**Searching crystals that contain carbon for a given maximum zone-centre phonon frequency without LO shift**

Which of 14 crystals that contain carbon has a maximum zone-centre phonon frequency without LO shift of 421.76 cm⁻¹, within 20.00 cm⁻¹? To answer this, the candidates are calculated one at a time with PBE+D3(BJ) in VASP.

Earlier calculations give the mean nearest-neighbour distance for every candidate. They are listed below.

| candidate | structure | mean nearest-neighbour distance (Å) |
|---|---|---|
| VSbC2 | R3m | 1.9989 |
| Li2Be2CS | P4mm | 2.0388 |
| SiCO4 | Cmmm | 1.6254 |
| VBiC2 | R3m | 2.0159 |
| Pb2CO2 | I-4m2 | 2.1687 |
| GePb2C | P3m1 | 2.4488 |
| SiPbCS | R3m | 2.0313 |
| HC | P-3m1 | 1.1092 |
| SiC | zinc blende | 1.8827 |
| TaBiC2 | R3m | 2.1212 |
| VBiC2 | P6_3mc | 2.0164 |
| Ti2CO2 | I-4m2 | 1.8801 |
| GeSiC2 | P-6m2 | 1.8251 |
| Si2CO2 | I-4m2 | 1.7176 |

For crystals that contain carbon, a larger mean nearest-neighbour distance mostly goes with a lower maximum zone-centre phonon frequency without LO shift. The search uses this as a guide.

1. The search starts with VBiC2 (R3m). It gives 712.34 cm⁻¹.
2. This is too high. So the next candidate should have a larger mean nearest-neighbour distance. It is Pb2CO2, with a mean nearest-neighbour distance of 2.1687 Å. It gives 535.18 cm⁻¹.
3. The value is too high. So the search moves to a larger mean nearest-neighbour distance. The next candidate is GePb2C (2.4488 Å), which gives 431.95 cm⁻¹.

This meets the target of 421.76 cm⁻¹: GePb2C gives 431.95 cm⁻¹. The search needed three runs.